The question is which pressure brings the elastic constant C33 of GeO2 (rutile) to 556 GPa, with a tolerance of 3 GPa. It is answered with PBEsol calculations in VASP 6.6.1. No runs can be made at settings other than 0, 4, 8 and 12 GPa.

Starting at 0 GPa, the result is 534 GPa.

Starting from an extreme setting gave a value that is too low. That leaves settings on one side only, and the next run, with 4 GPa, gives 557 GPa.

This meets the target within the tolerance. The search ends after two runs.